The task is to find the biaxial strain in the (0001) plane at which Zn2Co3O8 (P6_3mc) has an in-plane stress of 1.70 GPa, to within 0.30 GPa. Calculations with PBEsol, run in Quantum ESPRESSO 7.5, are used for this. Only the settings -1, -0.5, +0.5 and +1 % can be computed.

Starting at -1 %, the calculation gives -3.46 GPa. The value so far is too low. Since more stretching needs more tensile stress, the next setting is -0.5 %, which gives -1.71 GPa. The last two results, joined by a straight line, meet the target at about +0.47 %. At +0.5 %, the available setting closest to this, the result is 1.72 GPa. This agrees with the target of 1.70 GPa to within the tolerance, which ends the search after three runs.